Screening films that contain zinc for a target ionisation energy

The aim is to find which of 13 films that contain zinc has an ionisation energy of 5.5 eV, within 0.1 eV. The ionisation energy is calculated for one candidate at a time with PBE in CP2K. For each candidate, the band gap from earlier calculations is given below.

```
candidate        crystal structure                     film  band gap (eV)
Na2ZnGeO4(010)                C2/m                    7.6 Å            1.2
ZnCdTe2(11-20)                 R3m                    9.0 Å            1.6
LaZnSbO(100)                P4/nmm                    6.4 Å            0.2
Zn2CdO3(010)                  Imm2                   15.3 Å            0.6
Sr2ZnWO6(010)               P2_1/c                    8.4 Å            2.4
ZnHgS2(11-20)                 P3m1                    7.9 Å            1.5
ZnHgSe2(10-10)              P6_3mc                   11.0 Å            0.6
ZnTe(110)              zinc blende                   10.9 Å            1.7
Li3Zn2SbO6(010)               C2/m                    4.6 Å            2.1
BaZn2As2(101)                    –  12 Å, As at the surface            0.4
Zn5TeS4(100)                 I-4m2                    6.0 Å            1.3
Zn6Se5S(010)                    Cm                   18.1 Å            1.6
NaZnSb(100)                 P4/nmm                    8.9 Å            0.2
```

Among films that contain zinc, a larger band gap has mostly gone with a higher ionisation energy in earlier results. The choice of candidates follows this trend.

For the first candidate, ZnCdTe2(11-20), the ionisation energy comes out as 5.2 eV. The result is too low, so the next candidate has a larger band gap: Li3Zn2SbO6(010), at 2.1 eV. It gives 5.5 eV. This crystal meets the target, which ends the search.